### Finding a crystal with a set refractive index among crystals that contain strontium

I search 9 crystals that contain strontium for a refractive index of 1.95 ± 0.02, calculating one candidate after another with PBEsol in VASP 6.6.1.

Earlier calculations supply the following minimum direct gaps for the candidates.

| candidate | minimum direct gap (eV) |
|---|---|
| Sr2TiO4 (I4/mmm) | 2.1 |
| SrPbF4 (P4/mmm) | 4.8 |
| Sr2SiO4 (I4/mmm) | 4.5 |
| Sr2CdSe2F2 (P-4m2) | 1.9 |
| SrMoSnO6 (P312) | 2.1 |
| K2SrTa2O7 (I4/mmm) | 2.4 |
| Sr2CaTe3 (P-3m1) | 2.4 |
| SrHgO2 (R-3m) | 2.9 |
| SrCa2As2 (P-3m1) | 1.7 |

For crystals that contain strontium, earlier results show minimum direct gap and refractive index mostly moving in opposite directions: a larger minimum direct gap usually means a lower refractive index. I pick candidates accordingly. First, Sr2CdSe2F2: 2.25. Above the target, so the next candidate should have a larger minimum direct gap. SrHgO2, at 2.9 eV, gives 1.96. It matches the target of 1.95, and I stop after two runs.